Maximum zone-centre phonon frequency without LO shift across crystals that contain arsenic: searching for a target value

The question is which of 13 crystals that contain arsenic has a maximum zone-centre phonon frequency without LO shift of 312 cm⁻¹, within 10 cm⁻¹. The maximum zone-centre phonon frequency without LO shift is calculated with PBE+D3(BJ) in SIESTA 5.4.2, one candidate at a time. The bulk modulus of every candidate is available from previous calculations, listed below.

| candidate | structure | bulk modulus (GPa) |
|---|---|---|
| Na6BiAs | P-6m2 | 21.6 |
| InBAsP | R3m | 79.8 |
| Ga2InSbAs2 | P3m1 | 52.7 |
| Mg2AsCl | R3m | 27.2 |
| Al2AsP | R3m | 78.2 |
| In4SbAsP2 | P-42m | 53.6 |
| In5As4P | R3m | 57.9 |
| KSr2AsBr2 | P-6m2 | 26.9 |
| AlInBiAs | R3m | 48.2 |
| GaAs | zinc blende | 64.5 |
| InAs | wurtzite | 53.4 |
| RbLuAsI | R3m | 31.0 |
| KSr2AsCl2 | P-6m2 | 28.8 |

Among crystals that contain arsenic, a higher bulk modulus has mostly gone together with a higher maximum zone-centre phonon frequency without LO shift in earlier results, and we can use that to pick candidates.

The calculation for InAs, the first candidate, gives 219 cm⁻¹. The result is below the target, so I moved to a crystal with a higher bulk modulus, namely In5As4P (57.9 GPa). That gives 312 cm⁻¹. So this crystal is the one, found after two runs.